The question addressed here is which of 8 films that contain tin reaches a surface energy of 0.65 J/m², with a tolerance of 0.04 J/m². It is answered by calculating the surface energy with LDA in VASP, candidate by candidate. The table below shows the mean nearest-neighbour distance of each candidate, as obtained in earlier calculations.

```
candidate	crystal structure	film	mean nearest-neighbour distance (Å)
SnPbTe2(11-20)	R-3m	6.7 Å	3.0654
Mg2Sn(10-10)	P-62m	9.7 Å	3.0301
TiSnO4(100)	I-4m2	3.8 Å	1.8881
SnSiO4(010)	Cmmm	9.6 Å	1.8362
In2CuIrSn2(11-20)	R-3m	9.0 Å	2.6584
Ag3Sn(100)	Pmmn	9.5 Å	2.8660
ZnSnSb2(110)	I-42d	4.4 Å	2.6265
ZrHfNi2Sn2(11-20)	R3m	6.4 Å	2.5360
```

The search is guided by earlier results for films that contain tin: in these, a larger mean nearest-neighbour distance is mostly accompanied by a lower surface energy.

The initial calculation, for In2CuIrSn2(11-20), returns 0.95 J/m². With the value too high, Mg2Sn(10-10) is chosen next for its larger mean nearest-neighbour distance of 3.0301 Å. The calculation returns 0.66 J/m². With this result inside the tolerance, the crystal sought has been found after two runs.